One at a time, 9 crystals that contain tantalum are calculated with r2SCAN+SOC in the unnamed plane-wave code until one has a mean nearest-neighbour distance of 2.311 Å, within 0.020 Å. Each candidate's mean atomic mass is known beforehand. The values are as follows.

```
candidate   structure  mean atomic mass (u)
TaP             P-62m                 106.0
TaNbP2           Pmma                  84.0
TaNb4C2N3       P-6m2                  61.9
Ta2Al3Ni         R-3m                  83.6
Ti3TaC4         Pm-3m                  46.6
TaNbVN3           P-6                  61.1
TaMoSi2Ge2     I4_1md                  79.7
TaSiAs         P4/nmm                  94.7
YTaC2            R-3m                  73.5
```

Among crystals that contain tantalum, a higher mean atomic mass has mostly gone with a larger mean nearest-neighbour distance in earlier results. The search uses this as a guide, within crystals that contain tantalum. The search starts with TaNb4C2N3, whose mean nearest-neighbour distance comes out at 2.224 Å. Too low. The next candidate should have a higher mean atomic mass, so YTaC2 (73.5 u) is tried. It gives 2.310 Å. The crystal matches the target of 2.311 Å, so no further crystals need checking.